We look for a formation energy of -0.612 eV/atom, within 0.090 eV/atom, among 12 crystals of four elements, calculating one candidate at a time with LDA in SIESTA.

We start from the volume per atom values of the candidates, which come from earlier calculations:

| candidate | structure | volume per atom (Å³) |
|---|---|---|
| TiTaSi3Ge | C2 | 14.184 |
| AlInCdO4 | Imma | 11.865 |
| InCo3Au3Sn | Pmm2 | 16.316 |
| CuAuPd4Sn2 | Amm2 | 15.543 |
| Mg2SiGeN4 | P2_1 | 11.079 |
| AlTlTeSe | R3m | 29.153 |
| Si3Ge2SnN8 | Pm | 11.754 |
| LiTa2AgO6 | R3 | 11.084 |
| Hf2MoSnS8 | P3m1 | 19.699 |
| ScTaAl2As2 | F222 | 16.353 |
| TaW3SeS7 | P3m1 | 17.589 |
| AlGaSbP | Pmm2 | 24.013 |

Among crystals of four elements, a larger volume per atom mostly goes with a higher formation energy, according to earlier results. This helps us choose.

The first candidate is CuAuPd4Sn2, with a formation energy of -0.347 eV/atom. That is too high, so the next crystal should have a smaller volume per atom: TiTaSi3Ge, with 14.184 Å³. It gives -0.557 eV/atom. This is the crystal we were looking for.